**The share of La replaced by Pb at which LaS (rock salt) reaches a target lattice parameter a**

We search for the share of La replaced by Pb that sets the lattice parameter a of LaS (rock salt) to 5.856 Å within 0.004 Å. Each run uses PET-OMAD-S in UPET. Calculations are available only at 0, 25, 50, 75 and 100 %.

We begin with 75 %, which gives 5.901 Å.

The result lies above the target. A second run at 50 % is needed to find the direction. It yields 5.858 Å. This agrees with the target within the tolerance, and the search ends.